We search 10 crystals of three elements for a mean nearest-neighbour distance of 2.5638 Å. The tolerance is 0.0200 Å. Candidates are calculated one after the other with PET-OMat-S in UPET 0.3.1. The mean atomic mass is known for every candidate. It is listed below.

| candidate | structure | mean atomic mass (u) |
|---|---|---|
| Nb4AsP3 | Cm | 67.4 |
| Zn5Hg3Se8 | P3m1 | 97.5 |
| InAg6Sn | Fm-3m | 110.1 |
| YSc4N5 | Immm | 33.9 |
| Mn3CoSi4 | R3 | 42.0 |
| YAl2P | P6_222 | 43.5 |
| TiIrSb | half-Heusler | 120.6 |
| ScGa5N6 | Cm | 39.8 |
| Mg4MoN4 | P-43m | 27.7 |
| Co6WMo | P4/mmm | 79.2 |

This trend holds for crystals of three elements in earlier results: a higher mean atomic mass mostly means a larger mean nearest-neighbour distance. It guides the next choice.

First, InAg6Sn: the mean nearest-neighbour distance is 3.0061 Å. Too high, so a crystal with a lower mean atomic mass is tried: Nb4AsP3, at 67.4 u, which gives 2.5585 Å. It meets the target within the tolerance. The search ends after two runs.